At which biaxial strain in its plane does the band gap of Bi2Te3 (single layer) come to 1.152 eV, within 0.020 eV? We answer this with calculations using SCAN in GPAW 26.7.0. Only the settings -1, 0, +1 and +2 % were available for the calculations.

At +1 %, the first calculation gives 0.938 eV. This is too low, but a single point does not show the direction, so we make a second run at 0 %. The result is 1.037 eV.

From the last two runs, a linear estimate gives about −1.2 %. We take the nearest available setting, −1 %, and obtain 1.145 eV. That is close enough to the target of 1.152 eV, and the search stops after three runs.